Among 14 crystals of space group Imm2, the aim was to find one with a formation energy of −0.80 eV/atom within 0.10 eV/atom. The formation energy was calculated for one candidate at a time with r2SCAN in GPAW. The search was guided by the known mean atomic mass of each candidate, given in the table below.

<table>
<tr><th>candidate</th><th>mean atomic mass (u)</th></tr>
<tr><td>MgZn2O3</td><td>33.84</td></tr>
<tr><td>Zn2CdSe2S</td><td>72.20</td></tr>
<tr><td>HfSi2SnC2</td><td>62.90</td></tr>
<tr><td>Mg2CdWTe6</td><td>111.05</td></tr>
<tr><td>Si2SnPbO8</td><td>42.51</td></tr>
<tr><td>Si4GeC5</td><td>24.50</td></tr>
<tr><td>SrCaTi2O6</td><td>31.94</td></tr>
<tr><td>MgSc2PbO6</td><td>41.74</td></tr>
<tr><td>GeAs2Te2S2</td><td>77.40</td></tr>
<tr><td>GaIn2As3</td><td>87.35</td></tr>
<tr><td>TiTaVC3</td><td>52.63</td></tr>
<tr><td>MgZnCd2Se4</td><td>78.80</td></tr>
<tr><td>Ta2W2Si7Ge</td><td>83.23</td></tr>
<tr><td>ZrHfW2Mo2</td><td>138.22</td></tr>
</table>

The choice was guided by earlier results for crystals of space group Imm2, in which a higher mean atomic mass mostly went with a higher formation energy. The search began with GaIn2As3, which gave −0.41 eV/atom. The result was too high, so a crystal with a lower mean atomic mass was chosen next: GeAs2Te2S2, with a mean atomic mass of 77.40 u. It gave 0.04 eV/atom. The result of GeAs2Te2S2 did not follow the expected trend and moved away from the target. This indicated that the mean atomic mass did not account for everything, and the search proceeded. As the last result was too high, the search moved to a lower mean atomic mass and took TiTaVC3 (52.63 u), giving −0.79 eV/atom. With this result, the crystal that was looked for had been found.